At which strain along [010] under uniaxial stress does the minimum direct gap of AlGa2As3 (Imm2) reach 1.79 eV, within 0.01 eV? We answer this with calculations using B3LYP in VASP. Structure relaxation was done separately, with PBEsol. Only a fixed set of settings is available. These are 0, +1, +2 and +3 %.

We start at 0 %. The result is 2.02 eV. The first run was made at an extreme setting. Its result was too high. That leaves only the settings on one side. The next choice is +1 %, which gives 1.95 eV. By a straight line through the last two points, the target lies at about +3.3 %. We run at +3 %, the nearest setting. This gives 1.79 eV. The value lies within the tolerance. We stop after three runs.